Using PBEsol in VASP 6.6.1, we calculate the transverse speed of sound of candidates from a set of 11 crystals that contain lead, one at a time, until one lies within 0.1 km/s of 1.7 km/s. Earlier calculations give the volume per atom for each of the candidates, as listed below.

| candidate | volume per atom (Å³) |
|---|---|
| Pb2SeSO6 (Pm) | 15.02 |
| BaPb3Te4 (Pm-3m) | 35.70 |
| CaPbO3 (R-3) | 14.42 |
| CaPb3Se4 (Pm-3m) | 27.79 |
| SrW2PbO8 (I-4) | 14.66 |
| Sc3PbS4 (Pm-3m) | 19.37 |
| LiRuPb2 (Heusler) | 18.77 |
| BaHf2PbO6 (P4/mmm) | 14.10 |
| Sr3PbF8 (Pm-3m) | 16.25 |
| Si2SnPbO8 (Cmmm) | 10.37 |
| CdCu2Pb (Heusler) | 17.69 |

Earlier results for crystals that contain lead show that those with a larger volume per atom mostly have a lower transverse speed of sound. We use this to guide the choice.

The search begins with CdCu2Pb. Its transverse speed of sound is 0.3 km/s.

That is too low, so we move to a crystal with a smaller volume per atom: Si2SnPbO8, at 10.37 Å³. It gives 4.0 km/s.

From a straight line through the last two results, the target should sit at a volume per atom of about 14.92 Å³. Pb2SeSO6, with 15.02 Å³, is the nearest remaining candidate and gives 1.7 km/s.

That matches the target within the tolerance, and the search ends with this crystal.